## Tuning the electron affinity of HfO2 (P4_2/nmc) by thickness of a film with (100) faces

At which thickness of a film with (100) faces does HfO2 (P4_2/nmc) have an electron affinity of 2.245 eV, within 0.020 eV? To be answered by PBE calculations in GPAW. Runs are available only at 3.6, 5.4, 7.2 and 9 Å.

Initial setting 5.4 Å, result 2.186 eV. Value too low. Probe at 7.2 Å to find the direction: 2.084 eV. Further from the target after the last step. Other side, at 3.6 Å, gives 2.245 eV. That meets the tolerance. No further runs needed.